Exercise: at which pressure does the mean nearest-neighbour distance of PrO2 (fluorite) reach 2.309 Å, within 0.002 Å? We answer this with r2SCAN calculations in the unnamed code. Consider only 0, 4, 8 and 12 GPa, since runs at any other setting are not possible here.

The first run, at 0 GPa, gives 2.341 Å. The value so far is too high. Since pressure usually brings the atoms closer together, the next setting is 8 GPa. It gives 2.309 Å. This lies within the tolerance, and the search ends.